Our question: at what pressure does the mean nearest-neighbour distance of IrO2 (rutile) reach 1.9334 Å, within 0.0010 Å? We answer it with PET-MAD-S 1.6 calculations in UPET 0.3.1. The available settings are 0, 2, 4 and 8 GPa. No values in between can be computed here.

First try: 0 GPa. This gives 1.9561 Å. We are too high at the moment. Recall that pressure usually brings the atoms closer together. This points us to 4 GPa, which gives 1.9445 Å. Fit a straight line to the last two points. The target falls at roughly 7.8 GPa. So we run at 8 GPa, the nearest setting. We get 1.9339 Å. This is close enough to the target of 1.9334 Å. We stop here.